Finding the biaxial strain in the (0001) plane that gives GaIn3Sb2P2 (R3m) a chosen mean nearest-neighbour distance

The aim is to find the biaxial strain in the (0001) plane at which GaIn3Sb2P2 (R3m) has a mean nearest-neighbour distance of 2.5779 Å, to within 0.0010 Å. Each trial setting is calculated with HSE06 using the unnamed plane-wave code. Runs are available at 0, +1.2, +2.4 and +3.6 % and at no other settings.

Starting at +3.6 %, we get a result of 2.6066 Å. The value obtained so far is too high. Since stretching a crystal usually moves its atoms apart, the next run uses +1.2 %, which gives 2.5873 Å. Fitting a straight line through the last two runs, we expect the target near 0.0 %. The closest setting available is 0 %, and there the result is 2.5778 Å. The result is close enough to the target of 2.5779 Å, and no further runs are needed.